### A search over the strain along [0001] under uniaxial stress for a target density of states near the Fermi level of GePb3C2 (P3m1)

The question is this. At which strain along [0001] under uniaxial stress does the density of states near the Fermi level of GePb3C2 (P3m1) reach 0.32 states/eV per atom, within 0.01 states/eV per atom? Calculations with PW91 in Quantum ESPRESSO will answer it. Before these calculations, all structures were relaxed with PBEsol. The choice of setting is limited. A run can be made at 0, +1.5, +3 and +4.5 % only.

The first setting is +1.5 %. It gives 0.25 states/eV per atom.

The value is below the target. The direction to move is not yet known, so we try +4.5 %. The result is 0.32 states/eV per atom. The result is close enough to 0.32 states/eV per atom. The search is complete after two runs.